The question is at what share of Sc replaced by Zr the lattice parameter a of ScN (rock salt) equals 4.523 Å, give or take 0.001 Å. Each run is a PET-OMat-S calculation in UPET. Calculations can be done at 0, 6.25, 12.5 and 25 % and at no other setting.

The first run, at 0 %, gives 4.518 Å.

We started at the end of the range, and the result came out too low. That leaves settings on one side only. Next is 6.25 %, which gives 4.523 Å.

That matches 4.523 Å within the tolerance, so no more runs are needed.